**Finding the pressure that gives LiInH2F2 (R3m) a chosen volume per atom**

The task is to find the pressure at which LiInH2F2 (R3m) has a volume per atom of 9.62 Å³, within 0.06 Å³, using PBEsol in VASP. The choice is limited to 0, 2, 4, 6 and 8 GPa, since runs are possible only there.

At 0 GPa, the first run gives 10.95 Å³. So far the result is too high, and pressure lowers the volume per atom. The search therefore continues with 2 GPa, giving 10.55 Å³. The last two runs, joined by a straight line, point to about 6.7 GPa. At 6 GPa, the nearest available setting, the value is 9.92 Å³. A linear estimate from the last two runs puts the target near 7.9 GPa. The closest available setting is 8 GPa, which gives 9.65 Å³. The search therefore ends, since the result is within the tolerance.

For reference, the runs are listed below in the order they were made.

\begin{tabular}{lr}
\hline
pressure (GPa) & volume per atom (Å³) \\
\hline
0 & 10.95 \\
2 & 10.55 \\
6 & 9.92 \\
8 & 9.65 \\
\hline
\end{tabular}